For AlGaO3 (R-3), the biaxial strain in the (0001) plane is varied until the mean nearest-neighbour distance is 1.8651 Å within 0.0020 Å. All runs use PET-MAD-S 1.6+D3(BJ) in UPET. The settings open to calculation are -1.6, -0.8, 0, +0.8 and +1.6 %, and no others.

At 0 % the result is 1.8737 Å.

So far the result is too high, and because stretching a crystal usually moves its atoms apart, the search moves to -1.6 %: 1.8565 Å.

By a straight line through the last two runs, the target lies near -0.80 %. At -0.8 %, the nearest available setting, the result is 1.8650 Å.

That is close enough to the target, so the search stops here.